### Which of the crystals of two elements has the wanted minimum optical phonon frequency

Among 13 crystals of two elements, I looked for one with a minimum optical phonon frequency of 52.6 cm⁻¹, give or take 4.0 cm⁻¹. Each candidate was calculated separately with MACE-MPA-0 in MACE. From earlier calculations we already know the bulk modulus of every candidate:

| candidate | bulk modulus (GPa) |
|---|---|
| TiCu (Pmma) | 120.7 |
| Co2Rh (Immm) | 207.9 |
| NiF2 (rutile) | 101.4 |
| NbAl12 (Im-3) | 86.9 |
| Sn3N4 (Fd-3m) | 162.8 |
| TaCu (WC type) | 135.2 |
| LuMg2 (P6_3/mmc) | 43.5 |
| Co2Ir (C2/c) | 238.6 |
| Fe3C2 (Pnma) | 158.7 |
| Ge9Sn (Imm2) | 67.4 |
| AlMo (Cmmm) | 199.3 |
| AuPt3 (Cu3Au type) | 208.8 |
| CdTe (wurtzite) | 33.1 |

Looking at earlier results for crystals of two elements, those with a higher bulk modulus tend to have a higher minimum optical phonon frequency. I used that to pick candidates.

Co2Ir comes first, at 106.7 cm⁻¹.

Too high. Moving to a lower bulk modulus, the next candidate is Fe3C2 (158.7 GPa), which gives 50.4 cm⁻¹.

This crystal fits 52.6 cm⁻¹, which means the search is over after two runs.